## Finding the biaxial strain in the (0001) plane at which K5CuSe3 (P-62m) reaches a target volume per atom

This section asks which biaxial strain in the (0001) plane gives K5CuSe3 (P-62m) a volume per atom of 36.4 Å³, within 0.1 Å³, and answers it with PET-OMat-S calculations in UPET. Calculations can be done at -1.5, -0.75, 0, +0.75 and +1.5 % and at no other setting.

The search begins at -1.5 %, with a result of 35.4 Å³. It is known that stretching a crystal usually gives it more volume. With the current value too low, the search continues at -0.75 %, which yields 35.9 Å³. A straight line through the last two runs reaches the target at about 0.00 %. The nearest setting available is 0 %, which gives 36.4 Å³. The result lies close enough to 36.4 Å³, so the search stops after three runs.